**Screening crystals of space group R-3m that contain germanium by band gap**

Here the goal is a band gap of 1.203 eV, to within 0.100 eV, among 8 crystals of space group R-3m that contain germanium. I did the calculations one by one with LAK in VASP. The crystal structures come from a prior PBE relaxation.

The mean atomic mass is already known for every candidate, as listed below.

| candidate | mean atomic mass (u) |
|---|---|
| SiGeO4 | 27.45 |
| SiGe3 | 61.49 |
| SiGe | 50.36 |
| Ge2SeS | 64.07 |
| GeSb2Te4 | 118.08 |
| Si3Ge | 39.22 |
| GeSn | 95.67 |
| Si3Ge3N8 | 29.59 |

For crystals of space group R-3m that contain germanium, earlier results show that those with a higher mean atomic mass mostly have a smaller band gap, so I used that to guide the choice. The first run, on SiGeO4, gives 4.741 eV. Since the value is too high, the next choice is GeSn, whose mean atomic mass is higher at 95.67 u. The result is 0.000 eV. The value is too low, so Ge2SeS is tried next for its lower mean atomic mass of 64.07 u. It gives 0.220 eV. To bring the value up, Si3Ge is chosen for its lower mean atomic mass (39.22 u). Result: 1.138 eV. This is the one, and the search ends here.